### Finding the thickness of a film with (11-20) faces that gives Cd4As2S (P3m1) a chosen ionisation energy

Runs with PBE in SIESTA are used to find the thickness of a film with (11-20) faces that brings the ionisation energy of Cd4As2S (P3m1) to 5.26 eV, within 0.02 eV. The structures were relaxed beforehand with PBEsol. The choice is limited to 4.4, 6.7, 8.9 and 11.1 Å, since runs are possible only there.

The search starts at 8.9 Å, which gives 5.06 eV. A second run is needed to find the direction, as the value is too low. At 6.7 Å it gives 5.09 eV.

The step was in the right direction but too short. Going on to 4.4 Å gives 5.25 eV. The result is within the tolerance, and no further run is needed.